### Biaxial strain in the (001) plane and the volume per atom of TiO2 (Fd-3m)

At which biaxial strain in the (001) plane does the volume per atom of TiO2 (Fd-3m) come to 25.682 Å³, within a tolerance of 0.020 Å³? This is established through calculations with PBE+U using SIESTA. Only the settings -1.5, 0, +1.5 and +3 % are accessible to calculation.

A first calculation is carried out at +3 % and returns 25.799 Å³. The result so far is too high. The relation that stretching a crystal usually gives it more volume determines the side on which the search continues, and the calculation at 0 % yields 25.545 Å³.

A straight line fitted to the last two values meets the target at approximately +1.6 %. The run at +1.5 %, the setting closest to this estimate, returns 25.691 Å³. This agrees with the target within the tolerance, so no further calculation is required.